**Finding the biaxial strain in the (100) plane at which ZnSiO3 (Ibam) reaches a given mean nearest-neighbour distance**

Using PBEsol in VASP, we search for the biaxial strain in the (100) plane at which the mean nearest-neighbour distance of ZnSiO3 (Ibam) lies within 0.0002 Å of 1.6912 Å. Runs are available only at -2, -1, 0, +1 and +2 %, and no intermediate settings may be used.

The first run, at +1 %, gives 1.6947 Å. So far the value is too high. Since stretching a crystal usually moves its atoms apart, the next setting should lie on the side that corrects this, and we therefore try 0 %, which gives 1.6911 Å.

That is close enough to 1.6912 Å to meet the tolerance, and the search is therefore finished. To hit 1.6912 Å exactly, interpolation between the runs suggests a setting of about +0.03 %.